Among 10 crystals of space group I-4m2, which one reaches a band gap of 0.982 eV within 0.200 eV? The band gap is calculated for a single candidate at a time, using r2SCAN+rVV10 in VASP. We took the crystal structures as relaxed beforehand with PBE. The table below lists the known mean atomic mass of each candidate.

```
candidate   mean atomic mass (u)
YTaGe2O8                   45.26
GaIn4As5                   90.36
ZrHfSi2O8                  37.82
YTi2TaO8                   41.13
ZrHfGe2O8                  45.25
Sr2MnRePb4                155.65
GaIn4Sb5                  113.78
W4BO                      127.03
GaIn4P5                    68.39
GaIn4Bi5                  157.39
```

Within crystals of space group I-4m2, earlier results show the mean atomic masses and band gaps mostly moving in opposite directions, with a higher mean atomic mass usually meaning a smaller band gap. This is what guides our choice.

The first candidate is GaIn4Sb5, and its band gap comes out as 0.000 eV.

Too low, so we move to a lower mean atomic mass and try GaIn4As5 (90.36 u). Its result is 0.000 eV.

Since this falls short, the next candidate should have a lower mean atomic mass. We take YTaGe2O8, with 45.26 u, and get 3.989 eV.

Drawing a straight line through the last two points, we expect the target at a mean atomic mass of roughly 79.26 u. GaIn4P5, with 68.39 u, is nearest among those left. Its result is 0.939 eV.

The result for GaIn4P5, 0.939 eV, is close enough to 0.982 eV. It took four runs.